Among 13 crystals of space group R3m, we look for one with a formation energy of -0.6201 eV/atom within 0.0400 eV/atom, calculating candidates one at a time with PET-OMAD-S+D3(BJ) in UPET 0.3.1.

Earlier calculations give the following values of volume per atom for the candidates.

```
candidate    volume per atom (Å³)
AlIn4Sb3P2                   28.6
ScBi2SbS6                    22.5
BiSb3Te6                     30.1
YAl2InN4                     10.6
YGa2InN4                     11.2
MgZnSeS                      21.7
Al2TeSe                      25.9
Zn4CdTe2Se3                  24.7
AlBAsN                       12.1
AlIn4Sb3As2                  29.8
In7Sb2As5                    29.0
Mg3CdSe3S                    24.9
Mo2TeSe2S                    18.9
```

For crystals of space group R3m, earlier results indicate that the formation energy is mostly higher where the volume per atom is larger. This guides the choice.

First, YAl2InN4 is calculated, giving -1.0416 eV/atom.

Being too low, the result calls for a larger volume per atom. Mo2TeSe2S, with 18.9 Å³, gives -0.6536 eV/atom.

This result is within tolerance of the target, so this is the crystal sought.